This search varies the biaxial strain in the (001) plane for AgO (P4_2/mmc). The target is a density of 7.14 g/cm³, give or take 0.01 g/cm³. The calculations use r2SCAN in VASP. Calculations can be done for -0.75, 0, +0.75 and +1.5 % and for no other setting.

First run: at 0 %, the value is 7.08 g/cm³.

The value so far is too low. We know that stretching a crystal usually lowers its density. This points to -0.75 % as the next setting. It gives 7.14 g/cm³. This is close enough to the target of 7.14 g/cm³. The search is complete.